The task: among 10 crystals of three elements, find one with a volume per atom of 20.92 Å³, within 0.50 Å³. Each candidate is calculated in turn with PBE in VASP. For every candidate, the mean atomic mass is known in advance:

```
candidate           mean atomic mass (u)
La2CdGe (Amm2)                     115.7
Nb6Ni16Ge7 (Fm-3m)                  69.1
PrCo9P5 (P6_3/mmc)                  55.1
VMnO4 (P2_1/c)                      28.3
Er4Co2P5 (P-3m1)                    85.6
Ag2CO3 (C2/m)                       46.0
Y4CdNi (F-43m)                      87.8
SnPbO3 (I4/m)                       74.8
ScHf3Al12 (P4mm)                    56.5
LiZrS2 (R3m)                        40.6
```

The choice is guided by earlier results. In crystals of three elements, a higher mean atomic mass mostly comes with a larger volume per atom.

We start with Nb6Ni16Ge7. The result is 12.96 Å³.

Below target, so the search turns to a higher mean atomic mass. La2CdGe has 115.7 u and gives 29.59 Å³.

Linear estimate: mean atomic mass near 91.4 u. Of the remaining crystals, Y4CdNi is closest (87.8 u). The calculation gives 25.87 Å³.

The value is above the target. Next is SnPbO3, with a lower mean atomic mass of 74.8 u. It gives 18.00 Å³.

The linear estimate is a mean atomic mass of about 79.6 u. Nearest among the rest is Er4Co2P5, with 85.6 u. Its result is 18.78 Å³.

The search ends here without a match. From the results so far and the rule behind the search, the wanted crystal should have a mean atomic mass between 85.6 u and 87.8 u. None of the untried candidates falls in that range. The closest result came from Er4Co2P5, at 18.78 Å³.